The Young's modulus of 13 crystals of space group P-3m1 that contain oxygen is computed candidate by candidate at the PBEsol level in VASP until a value of 70.75 GPa within 6.00 GPa is obtained. The formation energy of each candidate, as known from earlier calculations, is listed in the following table.

| candidate | formation energy (eV/atom) |
|---|---|
| GaCu2BiO4 | -0.98 |
| BaSr2Ti3O9 | -3.27 |
| Sc2O3 | -3.55 |
| Sr2CaO3 | -2.89 |
| Sr3SeO2 | -2.44 |
| Y2SO2 | -3.32 |
| Mg2GeO4 | -2.39 |
| LaYAl2O6 | -3.25 |
| GaIn2Cu3O6 | -1.22 |
| ScGa2InO6 | -2.31 |
| GaAg2BiO4 | -0.90 |
| BaMgAg2P2O8 | -2.17 |
| Mg4ZnSnO6 | -2.20 |

In previous results for crystals of space group P-3m1 that contain oxygen, the formation energy and the Young's modulus tend to move in opposite directions, so a higher formation energy is taken to indicate a lower Young's modulus when candidates are selected. A value of 177.11 GPa is obtained for Y2SO2, the first candidate. As the result is too high, BaMgAg2P2O8 is calculated next, its formation energy of -2.17 eV/atom being higher. It yields 93.92 GPa. A higher formation energy is sought next because the value is too high, and GaIn2Cu3O6, with a formation energy of -1.22 eV/atom, gives 110.16 GPa. Contrary to expectation, the result for GaIn2Cu3O6 departs further from the target. The formation energy thus provides only a partial guide, and the search goes on. A higher formation energy is sought next because the value is too high, and GaAg2BiO4, with a formation energy of -0.90 eV/atom, gives 70.12 GPa. This crystal is therefore the one sought, and the search was ended after four runs.